Solution: choosing one of the crystals that contain rubidium by its transverse speed of sound

Question: which of these 11 crystals that contain rubidium reaches a transverse speed of sound of 1.47 km/s, within 0.08 km/s? I answer it by calculating candidates one by one with LDA in CP2K 2026.2. For each candidate I already know the volume per atom from earlier calculations:

| candidate | structure | volume per atom (Å³) |
|---|---|---|
| RbKTe | half-Heusler | 45.08 |
| RbBiO3 | cubic perovskite | 15.31 |
| RbKSn2O3 | R-3m | 20.99 |
| Rb2Te | antifluorite | 47.82 |
| Rb2Ca2SbAs | P4mm | 35.36 |
| RbSnAs | P6_3mc | 31.37 |
| Rb2BiAsO6 | Fm-3m | 13.55 |
| RbKAlAgF6 | F-43m | 14.12 |
| CsRbAgSbCl6 | F-43m | 28.14 |
| RbCdBr3 | cubic perovskite | 31.52 |
| RbAsO3 | cubic perovskite | 11.50 |

In earlier results for crystals that contain rubidium, the transverse speed of sound is mostly lower when the volume per atom is larger. This tells me which candidate to try.

I start with RbKAlAgF6, whose transverse speed of sound comes out as 2.01 km/s. The value is too high, so the next candidate is RbKSn2O3, with a larger volume per atom of 20.99 Å³. It yields 2.20 km/s. This is against the rule of thumb: RbKSn2O3 lies further from the target. Other factors besides the volume per atom matter, so I keep searching. To bring the value down I need a larger volume per atom, so I calculate RbSnAs (31.37 Å³) and find 1.96 km/s. Too high. I move to a larger volume per atom and choose Rb2Ca2SbAs (35.36 Å³), which gives 1.80 km/s. The straight line through the last two results crosses the target at a volume per atom of about 43.59 Å³. I therefore calculate RbKTe (45.08 Å³), which gives 1.42 km/s. This crystal meets the requirement, and the search ends.